Using rSCAN in GPAW 26.7.0, calculate the band gap of 11 crystals that contain silver one by one until one comes to 0.9 eV within 0.1 eV. Before these runs the structures were relaxed with a different method, PBEsol. Candidates with their known mean atomic mass:

```
candidate           mean atomic mass (u)
AgAu3O2 (R-3m)                       122
HfAgGe (I4/mmm)                      120
Cs2AgBiBr6 (Fm-3m)                   106
InAg3 (Cu3Au type)                   110
NaAgCl2 (R-3m)                        50
NaAgBr2 (R-3m)                        73
Cu3AgO2 (R-3m)                        55
ZnAg (CsCl type)                      87
AgAuPdSn (Pmn2_1)                    132
NaAgF2 (R-3m)                         42
CoAg (WC type)                        83
```

For crystals that contain silver, a higher mean atomic mass has mostly gone with a smaller band gap in earlier results. This guides the choice here.

First candidate: NaAgCl2, band gap 3.1 eV. The value is too high, so the next pick has a higher mean atomic mass. InAg3, with 110 u, gives 0.0 eV. From a linear estimate the target should lie at a mean atomic mass of about 93 u. The nearest candidate still untried is ZnAg, at 87 u, which gives 0.0 eV. Since the last result is too low, tried Cu3AgO2 (a lower mean atomic mass, 55 u) and got 0.9 eV. This crystal meets the target of 0.9 eV. Search ended after four runs.